This entry records the search for the biaxial strain in the (001) plane at which the volume per atom of AlGa7P8 (P-4m2) reaches 19.93 Å³, within 0.06 Å³. Each run is an r2SCAN+D3(BJ) calculation performed in the unnamed code. Calculations are available only at the following settings: -2.4, -1.2, 0, +1.2 and +2.4 %.

The initial setting is 0 %, and the corresponding result is 20.03 Å³. So far the result is too high. It is known that stretching a crystal usually gives it more volume. The search therefore moves to -1.2 %, which yields 19.75 Å³. The target of 19.93 Å³ is not reached within the tolerance at any available setting. It falls between the values obtained at -1.2 % and 0 %, which are neighbours in the list of settings. The setting 0 % gives the nearest value, 20.03 Å³, and linear interpolation suggests about -0.4 % for the target.